Strain along [0001] under uniaxial stress that gives ZnTe (P6_3mc) the wanted mean nearest-neighbour distance

The workflow varies the strain along [0001] under uniaxial stress for ZnTe (P6_3mc). It stops when the calculated mean nearest-neighbour distance is within 0.0005 Å of 2.6231 Å. All runs use LDA in SIESTA. Calculations are restricted to the settings -1, -0.5, 0, +0.5 and +1 %.

At -1 %, the first run gives 2.6201 Å. The current value is too low. It is known that stretching a crystal usually moves its atoms apart. The search therefore moves to -0.5 %, which gives 2.6233 Å. The result is close enough to the target. The search finishes after two runs.